**Finding a crystal with a chosen maximum gap near the Fermi level among tin-doped crystals**

Using the unnamed code with r2SCAN, we calculate the maximum gap near the Fermi level of one candidate at a time until one of the 11 tin-doped crystals comes within 0.1 eV of 1.7 eV.

The table below lists the distance to the site's neighbours of each candidate, taken from earlier calculations.

| candidate | crystal structure | defect | mean distance to neighbours (Å) |
|---|---|---|---|
| SrAgBiSe3 | P2_1/m | Sn-doped, cell of 24 atoms | 2.90 |
| YGaO3 | Pnma | Sn-doped, cell of 40 atoms | 2.12 |
| PbTe | rock salt | Sn-doped, cell of 32 atoms | 3.22 |
| Al6As3P2N | P31m | Sn-doped, cell of 36 atoms | 2.36 |
| MnNiF6 | R-3 | Sn-doped, cell of 32 atoms | 1.96 |
| AlGaB4N6 | Cm | Sn-doped, cell of 72 atoms | 2.01 |
| LiInTl2F6 | Fm-3m | Sn-doped, cell of 40 atoms | 2.15 |
| ScNbO4 | P2/c | Sn-doped, cell of 48 atoms | 2.06 |
| CaAl2O4 | P2_1/m | Sn-doped, cell of 28 atoms | 2.16 |
| Ga2InP3 | I-4m2 | Sn-doped, cell of 30 atoms | 2.54 |
| Ti3PbO7 | P2_1/m | Sn-doped, cell of 44 atoms | 2.40 |

Among tin-doped crystals, a larger distance to the site's neighbours has mostly gone with a smaller maximum gap near the Fermi level in earlier results. This tells us where to look first.

Our first calculation is for Sn-doped YGaO3, with a result of 4.1 eV.

Too high. We therefore choose Sn-doped SrAgBiSe3, with a larger distance to the site's neighbours of 2.90 Å, and obtain 0.9 eV.

We fell short, so next comes Sn-doped Ti3PbO7, whose distance to the site's neighbours of 2.40 Å is smaller. Its result is 1.7 eV.

This crystal meets the target of 1.7 eV within the tolerance, so it is the one we were looking for. The search took three runs.